We look for a crystal with a volume per atom of 14.99 Å³, give or take 0.30 Å³, among 13 crystals that contain tantalum. The volume per atom is computed for one candidate after another, with PBE in VASP.

We already have the mean atomic mass for all candidates, as listed below.

```
candidate            mean atomic mass (u)
LiTaO3 (Amm2)                       47.18
TaV3O8 (C2/m)                       38.48
TaNbC (P3m1)                        95.29
TaNbCu2O6 (R3)                      49.69
Ta4AlTe4Se4 (F-43m)                121.31
Ta5Ni4P4 (I4/m)                     97.19
TiTa4Ni3 (I4/mcm)                  118.47
Hf2Ta3V3C8 (Pm)                     71.80
TaInAg2O5 (P4mm)                    65.72
ScTaPb2O6 (Amm2)                    73.63
Ta4As3P (C2)                       122.44
TaNb3V2N6 (P3m1)                    53.80
KTaSO2 (P4/mmm)                     56.82
```

For crystals that contain tantalum, earlier calculations suggest that the mean atomic mass and the volume per atom tend to rise together: a higher mean atomic mass mostly means a larger volume per atom. That guides which candidate to try. First up is Hf2Ta3V3C8, with a volume per atom of 10.84 Å³. Too low a value calls for a higher mean atomic mass. The candidate Ta5Ni4P4, with 97.19 u, is calculated next and gives 13.42 Å³. Following a straight line through the two latest results, we aim for a mean atomic mass of about 112.64 u. That points to TiTa4Ni3 (118.47 u), which gives 15.19 Å³. That fits the target of 14.99 Å³, so this crystal is the answer.